**Finding the thickness of a film with (100) faces at which GeO2 (rutile) reaches a given mean nearest-neighbour distance**

Using SevenNet-0+D3(BJ) in SevenNet, we search for the thickness of a film with (100) faces at which the mean nearest-neighbour distance of GeO2 (rutile) lies within 0.0020 Å of 1.8726 Å. We are restricted to the settings 4.4, 6.6, 8.9 and 11.1 Å, and no other runs can be performed.

A first calculation at 4.4 Å yields 1.8347 Å.

With the first setting taken from one end of the range, the value it gives is too low, and so the search can only continue in one direction. Moving on to 8.9 Å, we obtain 1.8689 Å.

The last step went the right way but not far enough, so we continue further to 11.1 Å. This gives 1.8739 Å.

The result lies within the tolerance, and the search for 1.8726 Å is complete after three runs.